We want the shear strain between [001] and [110] at which La2TlCdAg4 (P4/mmm) has a mean nearest-neighbour distance of 3.0482 Å, to within 0.0040 Å. The runs use PET-MAD-S 1.6 in UPET. The available settings are 0, +1.8, +3.6 and +5.4 %. There are no runs at any other setting.

At 0 %, the result is 3.1028 Å. We started at one end of the settings and landed too high. So the search continues on the only side left, with +3.6 %, giving 3.0475 Å.

That is within the tolerance, so the search stops here. For exactly 3.0482 Å, interpolation between runs gives about +3.55 %.